**Mean nearest-neighbour distance of Si5Ge6Sn (Pmm2) as a function of strain along [010] under uniaxial stress**

For Si5Ge6Sn (Pmm2), the strain along [010] under uniaxial stress is sought that gives a mean nearest-neighbour distance of 2.4153 Å to within 0.0010 Å. Each setting is evaluated with PBEsol in GPAW. Because the runs were restricted to -1.5, -0.75, 0, +0.75 and +1.5 %, intermediate settings are not considered here.

The first run, at 0 %, gives 2.4203 Å. Given that stretching a crystal usually moves its atoms apart, and that the present value is too high, the setting −0.75 % follows. Its result is 2.4146 Å. This lies within the tolerance, and the search ends.